Finding a crystal with the wanted volume per atom among crystals that contain tin

The goal is a volume per atom of 26.2 Å³, within 1.0 Å³, among 14 crystals that contain tin. We calculate candidates one by one with r2SCAN in VASP 6.6.1.

We start from the mean atomic mass, already known for all candidates:

\begin{tabular}{lrr}
\hline
candidate & structure & mean atomic mass (u) \\
\hline
Tl2SnPbF6 & P4/mmm & 85 \\
CaSn2Sb2 & P-3m1 & 104 \\
Cu5PdSn2 & Pmm2 & 83 \\
CsSnBr2Cl & P4/mmm & 89 \\
SiGe3Sn2 & Cm & 81 \\
SiGe2SnO8 & P2/m & 35 \\
La2Zn6Ge2Sn & Amm2 & 85 \\
TiPdSn & half-Heusler & 91 \\
CsSnI3 & P4/mbm & 126 \\
Ge3SnS4 & Pmmm & 58 \\
Si3Sn6Pb & Cm & 100 \\
Li2SnTe3 & Cc & 86 \\
Si3Sn & Pmma & 51 \\
HfSi2SnO8 & Cmmm & 40 \\
\hline
\end{tabular}

For crystals that contain tin, earlier results link a higher mean atomic mass to a larger volume per atom in most cases, and we pick candidates accordingly.

We start with Si3Sn, which gives 23.1 Å³.

The result is too low. Next comes Ge3SnS4, whose mean atomic mass is higher at 58 u, and it yields 20.8 Å³.

For Ge3SnS4, the value goes the wrong way, which shows that the mean atomic mass is not all that counts. Since the value is too low, we try SiGe3Sn2, which has a higher mean atomic mass (81 u). It gives 26.1 Å³.

The search therefore ends with this crystal as the one we are looking for.